Finding the strain along [001] under uniaxial stress that gives BaNiS2 (P4/nmm) a chosen density

This section determines the strain along [001] under uniaxial stress that brings the density of BaNiS2 (P4/nmm) to 5.132 g/cm³ within 0.008 g/cm³. The calculations use WC in SIESTA. The calculations cover only the settings -1, 0, +1 and +2 %.

A first calculation at 0 % returns 5.182 g/cm³. The value so far is too high. Since stretching a crystal usually lowers its density, the next run moves to +1 %, which gives 5.145 g/cm³.

The last step goes the right way but not far enough, so we move on to +2 %. It gives 5.107 g/cm³. Between the neighbouring settings +1 % and +2 % the result passes the target of 5.132 g/cm³, but neither of them lands within the tolerance. The nearest result belongs to +1 % and equals 5.145 g/cm³. A straight line through both results meets the target at roughly +1.3 %.

The runs discussed so far are summarised in the following table, in chronological order.

| strain (%) | density (g/cm³) |
|---|---|
| 0 | 5.182 |
| 1 | 5.145 |
| 2 | 5.107 |